**Finding the strain along [001] under uniaxial stress that gives AlInSbP (Pmm2) a chosen volume per atom**

For AlInSbP (Pmm2), the volume per atom is to reach 27.88 Å³, within 0.02 Å³. The strain along [001] under uniaxial stress needed for this is found with PET-OMat-S calculations in UPET 0.3.1. The available runs are limited to -1.2, 0, +1.2 and +2.4 %.

The first setting is 0 %. It gives 27.99 Å³.

So far the value is too high. It is known that stretching a crystal usually gives it more volume. The search therefore moves to -1.2 %, which gives 27.87 Å³. This is within the tolerance. The search ends here.